The aim is to find the biaxial strain in the (0001) plane at which the strain normal to the plane of MgZnO2 (R-3m) reaches -1.35 %, to within 0.10 %. Calculations with optB88-vdW in SIESTA 5.4.2 are used for this. The choice of setting is confined to -2.4, -1.2, +1.2 and +2.4 %.

First run: 1.27 % at -2.4 %. The value so far is too high. Since a crystal that is stretched in a plane usually gets thinner across it, the next setting is +1.2 %, which gives -0.67 %.

A linear estimate from the last two runs puts the target near +2.5 %. The closest setting available, +2.4 %, gives -1.32 %. The result is close enough to the target, and no further runs are needed.